### Determination of the biaxial strain in the (001) plane at which GaCuSe2 (I-42d) attains a specified band gap

Calculations with PBE in CP2K are carried out at several values of the biaxial strain in the (001) plane until the band gap of GaCuSe2 (I-42d) lies within 0.007 eV of 0.235 eV. The calculations start from structures relaxed beforehand with LDA. Results can be obtained at -1.5, -0.75, 0, +0.75 and +1.5 % and at no other setting.

The search begins at 0 %, which gives 0.268 eV. With the value too high and only one run available, the direction is unknown, and a second run at +1.5 % returns 0.196 eV. Linear estimation from the last two runs suggests +0.69 %. Taking the nearest available setting, +0.75 %, one obtains 0.231 eV. This falls within the tolerance of the target, so the search ends.